### The pressure that gives HfSi3O8 (Fmm2) a chosen density

For HfSi3O8 (Fmm2), the density depends on pressure. The aim is a value of 2.77 g/cm³, within 0.01 g/cm³. The calculations are done with PET-OMat-S in UPET. The settings at which a calculation may be performed are restricted to 0, 1.5, 3 and 6 GPa.

The search begins at 0 GPa. There the value is 2.61 g/cm³.

So far the result was too low. It is known that pressure raises the density. That pointed to 1.5 GPa as the next setting. The run gave 2.65 g/cm³.

The last two runs give a straight line. That line hits the target at roughly 6.0 GPa. So the next run is at 6 GPa. It yields 2.77 g/cm³.

This is within the tolerance. The search ends here.